**Selecting a crystal with a prescribed surface energy from films that contain strontium**

Among 14 films that contain strontium, the aim is to find one whose surface energy equals 0.585 J/m² to within 0.020 J/m². Candidates are calculated one after another with PBE in VASP. The following table reports the mean nearest-neighbour distance of each candidate from earlier calculations.

```json
[
  {"candidate": "SrAg2Si2(100)", "crystal structure": "I4/mmm", "film": "8.8 Å", "mean nearest-neighbour distance (Å)": 2.623},
  {"candidate": "SrTiNi2Sb2(11-20)", "crystal structure": "R3m", "film": "4.3 Å", "mean nearest-neighbour distance (Å)": 2.456},
  {"candidate": "Sr2ZrSnO6(100)", "crystal structure": "I4/m", "film": "5.8 Å", "mean nearest-neighbour distance (Å)": 2.104},
  {"candidate": "Sr2ZrTiO6(100)", "crystal structure": "I4/m", "film": "5.7 Å", "mean nearest-neighbour distance (Å)": 2.027},
  {"candidate": "SrZn2As2(11-20)", "crystal structure": "P-3m1", "film": "8.5 Å", "mean nearest-neighbour distance (Å)": 2.626},
  {"candidate": "SrMg(110)", "crystal structure": "CsCl type", "film": "8.9 Å", "mean nearest-neighbour distance (Å)": 3.559},
  {"candidate": "SrAlGe(11-20)", "crystal structure": "P-6m2", "film": "4.3 Å", "mean nearest-neighbour distance (Å)": 2.748},
  {"candidate": "SrPtAs(11-20)", "crystal structure": "P6_3/mmc", "film": "4.3 Å", "mean nearest-neighbour distance (Å)": 2.632},
  {"candidate": "BaSrMg2(010)", "crystal structure": "Cm", "film": "6.1 Å", "mean nearest-neighbour distance (Å)": 3.306},
  {"candidate": "Sr2CuO3(100)", "crystal structure": "Immm", "film": "5.3 Å", "mean nearest-neighbour distance (Å)": 2.086},
  {"candidate": "Sr2VO4(001)", "crystal structure": "I4/mmm", "film": "19.1 Å", "mean nearest-neighbour distance (Å)": 2.123},
  {"candidate": "SrAuBi(11-20)", "crystal structure": "P6_3/mmc", "film": "7.3 Å", "mean nearest-neighbour distance (Å)": 2.964},
  {"candidate": "Sr2Ag2PbAs(11-20)", "crystal structure": "P-6m2", "film": "4.7 Å", "mean nearest-neighbour distance (Å)": 2.887},
  {"candidate": "SrAuSi3(100)", "crystal structure": "I4mm", "film": "4.5 Å", "mean nearest-neighbour distance (Å)": 2.666}
]
```

Within films that contain strontium, earlier results link a larger mean nearest-neighbour distance to a smaller value of surface energy in most cases. The candidates are chosen accordingly.

The calculation for Sr2ZrTiO6(100), taken first, yields 0.832 J/m². Too high a value calls for a larger mean nearest-neighbour distance, so SrTiNi2Sb2(11-20) (2.456 Å) follows. It gives 0.972 J/m². The value for SrTiNi2Sb2(11-20) departs from the expected trend and moves away from the target. This shows that the mean nearest-neighbour distance is not the sole influence. The search continues. To bring the value down, the next candidate is SrAuBi(11-20), with a larger mean nearest-neighbour distance of 2.964 Å. Its result is 0.552 J/m². From a linear estimate, the target corresponds to a mean nearest-neighbour distance of about 2.924 Å. The search continues with Sr2Ag2PbAs(11-20), whose mean nearest-neighbour distance of 2.887 Å is nearest, and obtains 0.593 J/m². With this result the search for a crystal matching 0.585 J/m² is complete.